## Determination of the biaxial strain in the (001) plane at which LaIrGe3 (I4mm) attains a specified mean nearest-neighbour distance

The mean nearest-neighbour distance of LaIrGe3 (I4mm) is to be brought to 2.590 Å, within 0.001 Å, by adjusting the biaxial strain in the (001) plane. Each run is a PBEsol calculation in GPAW. The available runs are limited to the settings -1, 0, +1 and +2 %.

The initial run is made at 0 % and gives 2.580 Å. The search has so far produced a value that is too low. Because stretching a crystal usually moves its atoms apart, it proceeds to +2 %, where the result is 2.596 Å. A straight line through the last two runs reaches the target at about +1.2 %. The nearest available setting, +1 %, gives 2.590 Å. That result lies within the tolerance, and the search is complete.